The task is to find, among 11 crystals of space group R3c, one with a formation energy of -2.217 eV/atom ± 0.080 eV/atom. Candidates are calculated one after another with PBEsol in the unnamed code.

Before the search starts, the volume per atom of the candidates is already available from earlier calculations. The values are collected here.

```
candidate  volume per atom (Å³)
TiGaO3                   10.179
Ag3AsO4                  14.191
AlBiO3                   11.011
CaHgI3                   38.090
NbAgS3                   19.625
Ag3PO4                   13.479
CaHgH3                   13.970
Ag3SbO4                  14.945
NaTaO3                   11.855
VCrO3                     9.340
NaNbO3                   11.929
```

A guide for the search comes from earlier results for crystals of space group R3c. Within this group, a larger volume per atom mostly goes with a higher formation energy.

Starting with Ag3SbO4, the calculated formation energy is -0.507 eV/atom. Because the last result exceeds the target, VCrO3 is taken next for its smaller volume per atom of 9.340 Å³. Its result is -2.182 eV/atom. The result matches the target of -2.217 eV/atom within the tolerance, and this crystal is the one sought. The search ends after two runs.